**In-plane stress of MgZn2Te3 (P3m1) as a function of biaxial strain in the (11-20) plane**

We look for the biaxial strain in the (11-20) plane that brings the in-plane stress of MgZn2Te3 (P3m1) to 0.869 GPa. A deviation of 0.100 GPa is allowed. The method is PBEsol, in VASP. The choice of setting is limited to -1.6, -0.8, +0.8 and +1.6 %.

At +1.6 %, the first run gives 1.265 GPa. The current value is too high. Physics tells us that more stretching needs more tensile stress. This points to −0.8 %, which gives −0.635 GPa.

A linear estimate from the last two runs gives about +1.10 %. The closest setting we can use is +0.8 %. The result is 0.638 GPa. No available setting hits 0.869 GPa. It lies between the results for +0.8 % and +1.6 %, and both are outside the tolerance. The best is +0.8 %, with 0.638 GPa. A straight line between the two results gives about +1.09 %.